Out of 14 crystals of four elements, we look for a crystal whose volume per atom comes to 19.803 Å³, allowing 0.700 Å³. Its volume per atom is computed candidate by candidate with LDA in GPAW 26.7.0.

We already have the mean atomic mass for all candidates, and it is listed below.

| candidate | mean atomic mass (u) |
|---|---|
| Al2GaInP4 (P-42m) | 45.3 |
| ZrHfTi2N4 (P2/m) | 52.7 |
| Al3InAs3P (Pm) | 56.4 |
| MgBePb2As4 (I-4) | 93.4 |
| KTlTeCl6 (F-43m) | 64.9 |
| Ba2CaPbO (P4/mmm) | 107.6 |
| Ta2GeSnC2 (P3m1) | 96.2 |
| WMoTe2S2 (P3m1) | 99.9 |
| YSc2InN4 (P4mm) | 43.7 |
| TiVPb2O6 (P4/mmm) | 60.9 |
| Ba2AgAuSb2 (P-6m2) | 137.2 |
| AlB3P2N2 (Pmm2) | 18.7 |
| Ni2Pd2Si3Ge (Pm) | 60.9 |
| Na2Cu2TeSe (P4mm) | 63.3 |

The choice of candidates is guided by what earlier results show for crystals of four elements, namely that those with a higher mean atomic mass mostly have a larger volume per atom.

1. Taking Ta2GeSnC2 first, we obtain 16.371 Å³.
2. Because the last value is too low, the next candidate should have a higher mean atomic mass. Ba2CaPbO, at 107.6 u, is chosen and yields 28.003 Å³.
3. From the last two points, a straight line reaches the target at a mean atomic mass of about 99.6 u. We therefore calculate WMoTe2S2, whose mean atomic mass of 99.9 u is closest, and obtain 19.954 Å³.

This is within the tolerance around the target of 19.803 Å³, so the crystal sought has been found.